### Screening crystals of two elements for a target volume per atom

The aim is to find which of 14 crystals of two elements has a volume per atom of 17.756 Å³, within 1.000 Å³. The volume per atom is calculated for one candidate at a time with PBE+SOC in the unnamed plane-wave code.

For each candidate, the mean atomic mass is available in advance:

| candidate | structure | mean atomic mass (u) |
|---|---|---|
| CsAu | CsCl type | 165 |
| ScN | rock salt | 29 |
| TaC | rock salt | 96 |
| YbTe | rock salt | 150 |
| NbN | rock salt | 53 |
| BaCu | P6_3/mmc | 100 |
| TaN | wurtzite | 97 |
| YbO | rock salt | 95 |
| BaCu | CsCl type | 100 |
| BaZr3 | Fm-3m | 103 |
| TiC | rock salt | 30 |
| AlN | wurtzite | 20 |
| CdSe | wurtzite | 96 |
| RuAs2 | Pnnm | 84 |

Earlier results for crystals of two elements show that those with a higher mean atomic mass mostly have a larger volume per atom. This guides the choice of the next candidate.

Starting with BaZr3, the result is 26.511 Å³. Above target. Next is RuAs2, chosen for its lower mean atomic mass (84 u), with the result 17.168 Å³. This crystal is the one that was looked for, and the search ends here.